## Minimum direct gap across crystals of space group P2_1/m that contain nitrogen

Question: which of 11 crystals of space group P2_1/m that contain nitrogen has a minimum direct gap of 5.40 eV, within 0.10 eV? We calculate the minimum direct gap one candidate at a time, using HSE06@PBE in GPAW 26.7.0. The crystal structures were relaxed beforehand with r2SCAN. The table below gives the known mean atomic mass of each candidate.

| candidate | mean atomic mass (u) |
|---|---|
| Ge2SnN4 | 45.7 |
| Si2SnN4 | 33.0 |
| YAl2N3 | 30.8 |
| Si2PbN4 | 45.6 |
| BaCSNCl | 46.2 |
| ZrSi2N4 | 29.1 |
| GeSn2N4 | 52.3 |
| YInN2 | 57.9 |
| Si2GeN4 | 26.4 |
| Ge2SiN4 | 32.8 |
| HfSi2N4 | 41.5 |

Earlier results for crystals of space group P2_1/m that contain nitrogen show a trend. Those with a higher mean atomic mass mostly have a smaller minimum direct gap. We use this to guide the choice.

The search begins with Si2PbN4, which gives 2.28 eV.

The result is below the target. The next candidate should have a lower mean atomic mass. We take ZrSi2N4, whose mean atomic mass is 29.1 u, and get 3.32 eV.

Since the value is too low, we look for a lower mean atomic mass. Si2GeN4 has 26.4 u. It gives 5.43 eV.

This crystal matches the target within the tolerance. The search is done.